**Tuning the in-plane stress of Sc3InN (Pm-3m) by biaxial strain in the (001) plane**

The target is an in-plane stress of 2.6 GPa for Sc3InN (Pm-3m), within 0.3 GPa. We calculate with PBEsol in VASP 6.6.1 to locate the biaxial strain in the (001) plane that gives it. Runs are available at -1, -0.5, +0.5 and +1 % and at no other setting.

A first calculation at -1 % gives -2.8 GPa. With the value too low, the study turns to the side that the physics favours, because more stretching needs more tensile stress. It runs +0.5 % and obtains 1.3 GPa. A straight line through the two latest points meets the target near +0.98 %. At +1 %, the closest available setting, we obtain 2.5 GPa. This is within the tolerance, so the search ends.